**Identifying a crystal with a chosen minimum direct gap among crystals of four elements**

This search targets a minimum direct gap of 1.06 eV, within 0.10 eV, among 13 crystals of four elements. Each candidate is calculated separately with r2SCAN in VASP. Previous calculations provide the following values of mean nearest-neighbour distance for the candidates:

| candidate | mean nearest-neighbour distance (Å) |
|---|---|
| Ga2In2Te3Se (Fmm2) | 2.8572 |
| YInAsN (P3m1) | 2.3218 |
| ZrSnSe2S2 (P-4) | 2.4663 |
| SnPb2Te2Se (Imm2) | 3.0802 |
| TiSiGe2O8 (Cmmm) | 1.8382 |
| BaSrTi2O6 (Fm-3m) | 2.1456 |
| ZnHgPbSe3 (P3m1) | 2.6292 |
| BaSrCl2F2 (Imma) | 2.7446 |
| HfPbSO2 (P4/mmm) | 2.3216 |
| LaScAu2O4 (C2/m) | 2.0724 |
| GaInSeS (Pmn2_1) | 2.4415 |
| LaTi2TaO8 (I-4m2) | 1.8876 |
| KScHf2O6 (Pmm2) | 2.0625 |

Earlier results for crystals of four elements show that a larger mean nearest-neighbour distance mostly goes with a smaller minimum direct gap, which guides the choice of candidates.

1. First, LaTi2TaO8 is calculated, yielding 3.08 eV.
2. The value is too high. Next comes YInAsN, with a larger mean nearest-neighbour distance of 2.3218 Å, giving 1.27 eV.
3. The result exceeds the target. We turn to GaInSeS, whose mean nearest-neighbour distance is larger at 2.4415 Å, and obtain 1.95 eV.
4. Against expectation, the value for GaInSeS moved away from the target, showing that mean nearest-neighbour distance is not all that counts. Since the value lies above the target, we choose ZnHgPbSe3, a crystal with a larger mean nearest-neighbour distance (2.6292 Å). It returns 1.08 eV.

The search concludes with this crystal, which matches the target.